The volume per atom of Pd (P6_3/mmc) should reach 14.25 Å³, within 0.02 Å³. The pressure needed for this is found by PBEsol calculations in the unnamed plane-wave code. The available settings are limited to 0, 0.3, 3 and 5 GPa.

The run at 3 GPa comes first and gives 14.38 Å³. The result so far is too high. The search continues on the side indicated by the fact that pressure lowers the volume per atom, with 5 GPa giving 14.25 Å³. With 14.25 Å³ at 5 GPa, the search ends after two runs.